Which of 10 crystals that contain selenium had a maximum zone-centre phonon frequency without LO shift of 228.4 cm⁻¹, within 8.0 cm⁻¹? The maximum zone-centre phonon frequency without LO shift was calculated for one candidate at a time with PET-MAD-S 1.6+D3(BJ) in UPET 0.3.1.

Previous calculations supplied the starting point, namely the mean nearest-neighbour distance of each candidate, listed here.

| candidate | mean nearest-neighbour distance (Å) |
|---|---|
| Be3CdSeS3 (P3m1) | 2.14 |
| Bi4Se3SI4 (Pm) | 2.87 |
| ZnPbSe2 (R3m) | 2.58 |
| Sn4Te3SeS4 (P3m1) | 2.70 |
| Sb4Te3Se3 (Pmn2_1) | 2.74 |
| CdHg4TeSe4 (Imm2) | 2.68 |
| AlGaSe3 (Cm) | 2.42 |
| Mg3Te2Se (I-4m2) | 2.68 |
| Mg5Se2S3 (R3m) | 2.47 |
| Zn4TeSeS2 (Cm) | 2.38 |

Earlier results for crystals that contain selenium showed that those with a larger mean nearest-neighbour distance mostly had a lower maximum zone-centre phonon frequency without LO shift, and this guided the choice.

The calculation for Mg3Te2Se, the first candidate, gave 311.7 cm⁻¹.

That was too high, so the next candidate had a larger mean nearest-neighbour distance: Sb4Te3Se3, with 2.74 Å. It gave 210.0 cm⁻¹.

A straight line through the last two results put the target at a mean nearest-neighbour distance of about 2.73 Å. Of the remaining candidates, Sn4Te3SeS4 came nearest, with 2.70 Å, and it gave 304.2 cm⁻¹.

Here the trail went cold. The wanted crystal, going by the results and the rule that had shaped the search, needed a mean nearest-neighbour distance between 2.70 Å and 2.74 Å. Every candidate still waiting to be tried fell outside those bounds. Of all the crystals computed, Sb4Te3Se3's value of 210.0 cm⁻¹ had been the closest.